# Identifying a crystal with a given ionisation energy among single layers

To determine which of 12 single layers has an ionisation energy of 5.31 eV (tolerance 0.10 eV), successive r2SCAN calculations were performed in VASP 6.6.1, one candidate at a time.

The band gap of each candidate, as obtained in earlier calculations, appears in the table below.

\begin{tabular}{lr}
\hline
candidate & band gap (eV) \\
\hline
GeBr2 & 2.662 \\
GaInCl6 & 4.640 \\
ZnH2O2 & 2.904 \\
Hf2TeSe2S & 0.474 \\
Cd3SiPb2Cl18 & 1.830 \\
TaIBrO & 1.278 \\
ZnSiCl6 & 4.410 \\
ZnCo3Br8 & 1.526 \\
W2MoTe4Se2 & 1.224 \\
ZrHfPtS6 & 1.688 \\
Pt3Te4S2 & 0.585 \\
Al6TeSe5 & 2.341 \\
\hline
\end{tabular}

Among single layers, earlier results show that a larger band gap generally goes with a higher ionisation energy. This trend guided the choice of candidates.

We began with Cd3SiPb2Cl18, for which the ionisation energy was calculated to be 8.05 eV.

To lower the value, a candidate with a smaller band gap was selected. Hf2TeSe2S, with 0.474 eV, gave 5.28 eV.

This crystal thus satisfies the target of 5.31 eV and concludes the search.